I search 16 crystals of the Cu3Au type for an elastic constant C11 of 56.35 GPa, within 10.00 GPa, calculating each candidate in turn with PET-OMat-S in UPET.

The mean nearest-neighbour distance of each candidate is known from earlier calculations and is listed below.

```
candidate  mean nearest-neighbour distance (Å)
Mg3Bi                                     3.27
Cu3Au                                     2.66
MnNi3                                     2.51
AgPt3                                     2.83
ScNi3                                     2.62
Ti3Sn                                     2.94
PtRu3                                     2.72
CoAg3                                     2.85
FeIr3                                     2.70
TaIr3                                     2.77
CoAu3                                     2.86
Ni3Pt                                     2.58
LaGa3                                     3.17
Ni3Ru                                     2.54
Fe3Ge                                     2.57
CoCu3                                     2.54
```

The choice follows what earlier results show for crystals of the Cu3Au type, namely that the elastic constant C11 tends to fall as the mean nearest-neighbour distance rises.

1. My first run is for Ni3Ru, and the result is 273.08 GPa.
2. Too high, so I move to a larger mean nearest-neighbour distance and pick CoAu3 (2.86 Å). The result is 147.68 GPa.
3. Linear estimate from the last two runs: a mean nearest-neighbour distance of about 3.09 Å. Of those left, LaGa3 (3.17 Å) is nearest and gives 89.88 GPa.
4. The result is above the target. Next is Mg3Bi, with a larger mean nearest-neighbour distance of 3.27 Å, which gives 50.99 GPa.

The result lies within the tolerance, so this crystal is the one sought.